We look for the pressure that brings the volume per atom of Hf2TiO6 (P-3m1) to 9.43 Å³, to within 0.03 Å³, calculating with PBEsol in VASP. The settings available for the runs were 0, 5, 10, 15 and 20 GPa, and no others.

We start at 0 GPa, which gives 10.08 Å³. The value so far is too high. Since pressure lowers the volume per atom, the next setting should lie on the side that corrects this, so we try 10 GPa, which gives 9.74 Å³. Going by a straight line through the last two runs, the target lies at about 19.1 GPa. So the next run is at 20 GPa, the nearest possible setting, which gives 9.45 Å³. With this result inside the tolerance, we can stop the search.